We search 11 crystals that contain germanium for one with a band gap of 1.83 eV within 0.10 eV, calculating band gap with r2SCAN in VASP 6.6.1 for one candidate at a time. The following table lists the known mean atomic mass of each candidate.

```
candidate,mean atomic mass (u)
Ta2Co4Si3Ge (Amm2),75.5
SiGeSnO6 (Cc),35.0
Zr2GeO6 (C222),39.0
NiPd3Pt2Si2Ge (Pm),99.7
Hf4GeSn3 (P-43m),142.8
CdGe2SnN4 (Cm),54.1
Si3Ge3PbC (P3m1),65.2
MgBeGe2P4 (I-4),37.8
GeO2 (Pa-3),34.9
Mg8SiGe3 (Pm-3m),36.7
Ga4GeSb2Te (Fmm2),90.3
```

Earlier results for crystals that contain germanium show that a higher mean atomic mass mostly accompanies a smaller band gap. This trend guides the choice of candidates. Initial candidate: Hf4GeSn3, with 0.16 eV. The result is too low. Next is a crystal with a lower mean atomic mass: Ga4GeSb2Te, with 90.3 u. It gives 0.38 eV. The last value lies below the target. Moving to a lower mean atomic mass, Si3Ge3PbC (65.2 u) is calculated, and 0.00 eV is obtained. Si3Ge3PbC departs from the assumed trend, so factors other than mean atomic mass also contribute. The search continues. The next candidate, GeO2, has a lower mean atomic mass of 34.9 u, since the last result was too low. It gives 1.84 eV. With this result, the crystal matching the target of 1.83 eV is found.